Among 13 crystals of two elements, a crystal with a density of 14.9 g/cm³, within 0.5 g/cm³, was sought by calculating the density of one candidate after another with LDA in GPAW 26.7.0. The candidates are listed below together with their known mean atomic masses.

\begin{tabular}{lrr}
\hline
candidate & structure & mean atomic mass (u) \\
\hline
BeF2 & P6\_222 & 16 \\
MgS & rock salt & 28 \\
CdTe & wurtzite & 120 \\
YAl3 & Cu3Au type & 42 \\
CuPd & CsCl type & 85 \\
LuAu & CsCl type & 186 \\
Ni3Au & Cu3Au type & 93 \\
YZn & rock salt & 77 \\
Si5C3 & P-4m2 & 22 \\
Li2Y & cubic Laves & 34 \\
FeS2 & Pnnm & 40 \\
Zn6Mo & Fm-3m & 70 \\
W2N & I4\_1/amd & 127 \\
\hline
\end{tabular}

In earlier results for crystals of two elements, the mean atomic mass and the density mostly rise together, and this relation guided which candidate came next. Starting with CuPd, the calculation gives a density of 11.2 g/cm³. This is too low, so a crystal with a higher mean atomic mass is taken next: CdTe, with a mean atomic mass of 120 u. It gives 6.1 g/cm³. With CdTe, the result moved away from the target despite the rule of thumb, a sign that the mean atomic mass does not account for everything. As the value is below the target, LuAu is chosen next for its higher mean atomic mass of 186 u, and it gives 15.1 g/cm³. Its result meets the target of 14.9 g/cm³ within the tolerance, which identifies it as the crystal sought.